Which of 11 crystals of space group P3m1 has a volume per atom of 19.557 Å³, within 0.700 Å³? We calculate the volume per atom of one candidate at a time with PET-MAD-S 1.6 in UPET.

For each candidate, the table lists the mean atomic mass, which is known beforehand.

| candidate | mean atomic mass (u) |
|---|---|
| Zn2Cd3HgS6 | 71.7 |
| Si6GeSn | 45.0 |
| Mg2CdTe2Se | 82.5 |
| Cd5Hg3SeS7 | 91.7 |
| CdSiN2 | 42.1 |
| TiSi4SnC4 | 32.7 |
| Pb2SbBr | 154.0 |
| ZnBeSe2 | 58.1 |
| NbSi2Ge2C | 51.1 |
| GaAuTeSe | 118.3 |
| MgCdHgS3 | 72.2 |

Among crystals of space group P3m1, a higher mean atomic mass mostly goes with a larger volume per atom, according to earlier results. The search uses this to pick its next candidate.

The first candidate is MgCdHgS3, and its volume per atom comes out at 24.743 Å³. Too high. We turn to NbSi2Ge2C, whose mean atomic mass is lower at 51.1 u, and obtain 15.624 Å³. The last two results, joined by a straight line, suggest a mean atomic mass of about 60.2 u. Among those left, ZnBeSe2 (58.1 u) fits best. Its result is 19.960 Å³. The result meets the target of 19.557 Å³, so this crystal is the answer.